In this exercise, the lattice thermal conductivity at 300 K of 12 crystals that contain aluminium is calculated one at a time with PET-MAD-S 1.6 in UPET until one comes within 2.0 W/(m K) of 57.0 W/(m K).

For each candidate, the Debye temperature was obtained in earlier calculations. The values are collected here.

```
candidate    structure  elastic Debye temperature (K)
Al3Ga2As3P2        R3m                         394.80
LiAlGeO4           I-4                         479.20
Al3Sb2As          Imm2                         307.07
ScAl2InN4         R-3m                         797.39
ScAl2GaN4        P-42m                         690.87
AlInBi2            R3m                         181.52
Al3P2N            Imm2                         652.82
AlInBP3             Cm                         490.92
MgAl2Se4        spinel                         324.02
AlIn5As2P4        P3m1                         280.36
Al2HgTe4           I-4                         184.80
ScAl2InN4          I-4                         605.87
```

Among crystals that contain aluminium, earlier results show that a higher Debye temperature mostly goes with a higher lattice thermal conductivity at 300 K. We use this to choose the next candidate. We start with AlIn5As2P4. Its lattice thermal conductivity at 300 K comes out as 13.7 W/(m K). Since the result is too low, we pick a crystal with a higher Debye temperature, namely Al3P2N (652.82 K), and get 55.7 W/(m K). The search among the candidates therefore ends with this crystal, whose result lies within the tolerance.